Searching among crystals that contain aluminium for a prescribed transverse speed of sound

To identify, among 16 crystals that contain aluminium, a crystal with a transverse speed of sound of 4.046 km/s to within 0.100 km/s, PET-OMAD-S calculations in UPET are carried out for one candidate after another.

From earlier work, the mean nearest-neighbour distance is available for each of the candidates, and is collected in the following table.

```
candidate,structure,mean nearest-neighbour distance (Å)
NbAlO4,C2/c,1.8593
Hf3AlN,Cmcm,2.3487
AlWMo2,P4_2/mmc,2.5294
Al6Sb3AsP2,Pmm2,2.5042
Al3Ag,P-6m2,2.8001
AlGaCu,Pmmm,2.4914
Al2HgTe4,P-42m,2.6723
AlTlSb2,P-4m2,2.7282
Ta2NbAl2W3,C2,2.5881
AlGa2In2Sb5,C222_1,2.6929
BaAl2C2,P-3m1,2.2776
Ti2AlB6,R-3m,1.9349
AlInBiAs,R3m,2.5776
AlTlAsP,R3m,2.4888
AlGaAg2Te4,I-4,2.6632
Al3Ag,Cmmm,2.8417
```

Earlier results for crystals that contain aluminium show that those with a larger mean nearest-neighbour distance mostly have a lower transverse speed of sound, and this guides the choice of candidate. We begin with Al6Sb3AsP2, which gives 2.941 km/s. This is too low, so a crystal with a smaller mean nearest-neighbour distance is taken next: BaAl2C2, whose mean nearest-neighbour distance is 2.2776 Å. It gives 4.022 km/s. This is the crystal that was sought, and the search ends after two runs.